Finding the pressure that gives WC (P-6m2) a target volume per atom

For WC (P-6m2), the pressure is sought at which the volume per atom comes to 10.58 Å³ (within 0.01 Å³). Calculations with PBE in the unnamed code were used for this. Only a fixed set of settings can be used for the runs, namely -2, -1, 0, 0.9, 2.1, 4.5, 9, 15, 22.5 and 30 GPa.

The initial run was done at 15 GPa and yields 10.15 Å³. The value so far is too low. Since pressure lowers the volume per atom, the next run uses 2.1 GPa, which gives 10.47 Å³. From a straight line through the two most recent results, the target should be met near -2.33 GPa. The run was made at -2 GPa, the nearest possible setting, giving 10.58 Å³. With this, the tolerance is satisfied and the search was stopped.